AlIn2As3 (Pm): share of In replaced by Ga required for a given mean nearest-neighbour distance

The share of In replaced by Ga is sought at which AlIn2As3 (Pm) has a mean nearest-neighbour distance of 2.4899 Å (tolerance 0.0020 Å). Runs are done with PET-OMat-S in UPET. Runs can only be made at the following settings: 0, 25, 50, 75 and 100 %.

The initial calculation is made at 50 % and returns 2.5077 Å. Too high. With one point the trend is unknown, so 75 % is tried next, giving 2.4954 Å. Correct direction, insufficient step. Continuing to 100 % gives 2.4854 Å. Outcome: no setting found. The results for the neighbouring settings 75 % and 100 % enclose the target, 2.4899 Å, but each lies outside the tolerance. Of the two, 100 % comes closest with 2.4854 Å, and interpolating linearly gives the target at roughly 89 %.